This search covers 10 films that contain germanium and looks for a work function of 4.05 eV within 0.02 eV, using PBE as implemented in GPAW 26.7.0 for one candidate after another. The table below lists the mean nearest-neighbour distance of each candidate, taken from earlier calculations.

<table>
<tr><th>candidate</th><th>crystal structure</th><th>film</th><th>mean nearest-neighbour distance (Å)</th></tr>
<tr><td>ScVGe4(110)</td><td>F222</td><td>6.6 Å</td><td>2.5641</td></tr>
<tr><td>TiMoSi2Ge2(110)</td><td>F222</td><td>6.3 Å</td><td>2.5145</td></tr>
<tr><td>TiTaSiGe(100)</td><td>Pmn2_1</td><td>3.5 Å</td><td>2.5714</td></tr>
<tr><td>W3Si4Ge2(010)</td><td>C2/m</td><td>4.6 Å</td><td>2.5638</td></tr>
<tr><td>Ru2SiGe(100)</td><td>P2_1</td><td>9.6 Å</td><td>2.4534</td></tr>
<tr><td>MoGeO4(010)</td><td>Cmmm</td><td>6.7 Å</td><td>1.8895</td></tr>
<tr><td>Si2Ge3Pb(100)</td><td>I-4m2</td><td>6.2 Å</td><td>2.5578</td></tr>
<tr><td>NaAlGe(100)</td><td>P4/nmm</td><td>6.3 Å</td><td>2.7640</td></tr>
<tr><td>MoSiGe(010)</td><td>P2_1/m</td><td>6.8 Å</td><td>2.5148</td></tr>
<tr><td>Ni2Ge3(10-10)</td><td>P-3m1</td><td>7.0 Å</td><td>2.3445</td></tr>
</table>

A useful guide for films that contain germanium: in earlier results, a larger mean nearest-neighbour distance mostly came with a smaller work function. We choose candidates with this in mind.

For Si2Ge3Pb(100), the first candidate, the work function is 4.34 eV. To bring the value down we choose a larger mean nearest-neighbour distance: NaAlGe(100) has 2.7640 Å and gives 3.67 eV. From the two latest results, a straight line gives a mean nearest-neighbour distance of roughly 2.6471 Å. Among those left, TiTaSiGe(100) is nearest with 2.5714 Å, and its result is 4.04 eV. This is close enough to the target of 4.05 eV, and the search ends with this crystal after three runs.